Locating the strain along [100] under uniaxial stress at which WMo3 (P2/m) attains a prescribed density

The question here is at which strain along [100] under uniaxial stress the density of WMo3 (P2/m) reaches 12.33 g/cm³, within 0.01 g/cm³, and calculations with PET-OMat-S in UPET 0.3.1 are used to answer it. Runs are possible at no settings other than 0, +1.5, +3 and +4.5 %, so the question can be answered only to within the spacing of this set.

We begin at +3 %, where the calculation gives 12.20 g/cm³. It is known that stretching a crystal usually lowers its density. With the current value too low, this fixes the side on which the search must continue, and the run with +1.5 % returned 12.26 g/cm³. A linear estimate from the last two results places the target at about −0.2 %, so the next run is made at 0 %, the closest setting available, and gives 12.33 g/cm³. The result falls within the tolerance of the target, and the search is complete after three runs.